The question is which of 12 crystals of three elements has a maximum zone-centre phonon frequency without LO shift of 146.9 cm⁻¹, within 10.0 cm⁻¹. The maximum zone-centre phonon frequency without LO shift is calculated with PET-MAD-S 1.6+D3(BJ) in UPET 0.3.1, one candidate at a time. Earlier calculations give the volume per atom for every candidate. The table lists them.

| candidate | structure | volume per atom (Å³) |
|---|---|---|
| Al3Sb2As | Imm2 | 26.77 |
| MgPbSe2 | P3m1 | 31.76 |
| Sr2TiO4 | I4/mmm | 13.48 |
| KSbS2 | R-3m | 25.78 |
| GeBiTe3 | P-31m | 33.27 |
| In7P6N | Imm2 | 23.66 |
| Ga3In2N5 | C2 | 12.79 |
| TiSnS4 | P-3m1 | 21.07 |
| Ba3CaBr8 | Pm-3m | 35.52 |
| Sb2Te2S | R3m | 29.52 |
| MgIBr | P3m1 | 30.07 |
| Al4As3P | Pmm2 | 21.98 |

The choice of candidates relies on earlier results for crystals of three elements. There, the maximum zone-centre phonon frequency without LO shift mostly falls as the volume per atom rises. Those with a larger volume per atom mostly have a lower maximum zone-centre phonon frequency without LO shift. The first calculation is for KSbS2. The result is 247.8 cm⁻¹. The value lies above the target. So the next candidate should have a larger volume per atom. MgIBr is chosen, at 30.07 Å³. Its result is 278.5 cm⁻¹. With MgIBr, the value moved the wrong way. So the volume per atom alone does not decide the outcome. Since the value is too high, Ba3CaBr8 follows. Its volume per atom of 35.52 Å³ is larger. The calculation gives 146.7 cm⁻¹. The tolerance is met. This crystal is the result of the search.